We looked for the biaxial strain in the (0001) plane at which ZnS (wurtzite) has a bulk modulus of 75 GPa, to within 1 GPa, using PBEsol in Quantum ESPRESSO 7.5. Runs were only possible at 0, +0.75, +1.5 and +2.25 %.

At +2.25 %, the first calculation gave 69 GPa.

After the first run at the end of the range gave too low a value, the only settings left were on one side of it. We ran +0.75 % next. The result was 76 GPa. With that, the target was met and the search was closed.